The strain along [11-20] under uniaxial stress at which TaB2 (P6/mmm) reaches a given volume per atom

For TaB2 (P6/mmm), the question is which strain along [11-20] under uniaxial stress brings the volume per atom to 9.16 Å³, within 0.01 Å³. Runs with PBEsol in VASP settle it. We are restricted to the settings 0, +1.2, +2.4 and +3.6 %, since these are the only ones for which calculations can be run.

At +1.2 %, the starting point, the result is 9.10 Å³. The value so far is too low. Since stretching a crystal usually gives it more volume, the next setting lies on the side that corrects this, and it is +3.6 %. It gives 9.21 Å³. The last two runs, joined by a straight line, point to roughly +2.5 %. At +2.4 %, the nearest available setting, the result is 9.16 Å³. This is close enough to the target, and no further run is needed.